# Screening crystals that contain tin for a chosen effective hole mass

We seek a crystal among 10 crystals that contain tin with an effective hole mass of 0.737 mₑ, within 0.060 mₑ. The effective hole mass is computed for one candidate at a time. The calculations use PBE in Quantum ESPRESSO 7.5.

The band gaps below are taken from earlier calculations, one per candidate.

| candidate | structure | band gap (eV) |
|---|---|---|
| CsRb2Sn3I9 | P-3m1 | 0.4 |
| HfPtSn | half-Heusler | 0.9 |
| TiPtSn | half-Heusler | 0.8 |
| Zr3Sn3N8 | P-6 | 1.1 |
| HfSn2Pb3O9 | P4/mmm | 1.7 |
| ZrPtSn | half-Heusler | 1.0 |
| HfSnO4 | P-42_1m | 2.4 |
| BaSnO3 | I4/m | 1.4 |
| BaTiSnPbO6 | Imm2 | 2.5 |
| Si3Sn | P3 | 0.3 |

Among crystals that contain tin, a larger band gap mostly goes with a larger effective hole mass. Earlier results show this. We use it to pick the next candidate.

1. The first calculation is for CsRb2Sn3I9. It yields 0.046 mₑ.
2. The value falls short of the target. We pick a larger band gap. TiPtSn has 0.8 eV and yields 0.738 mₑ.

This matches the target of 0.737 mₑ. The crystal sought is found after two runs.